# Band gap among crystals of space group P-43m

The question addressed here is which of 13 crystals of space group P-43m has a band gap of 3.764 eV, within 0.200 eV. The band gap is calculated for one candidate at a time with r2SCAN in GPAW. The crystal structures used in these calculations had previously been relaxed with PBE.

The mean atomic mass of each candidate is already known and is listed in the following table.

```
candidate   mean atomic mass (u)
Al3BP4                     26.96
Ga3InN4                    47.50
Al4AsP3                    34.47
In4AsP3                    78.39
ScAl3N4                    22.74
Co4Cu5Si3                  53.14
Ga4Sb3P                    84.39
NaAg3I4                   106.78
Ga3AlN4                    36.52
InB3N4                     25.41
Na3Li4AgS4                 27.74
Ga4Bi3P                   117.10
Ga4AsP3                    55.84
```

Prior results for crystals of space group P-43m suggest that the band gap is mostly smaller where the mean atomic mass is higher, and the search makes use of this relation. The initial candidate, Ga3InN4, gives a value of 1.290 eV. This result is too low, so a crystal with a lower mean atomic mass is taken next: ScAl3N4, whose mean atomic mass is 22.74 u. It gives 3.766 eV. This crystal thus satisfies the condition of the search, which ends here.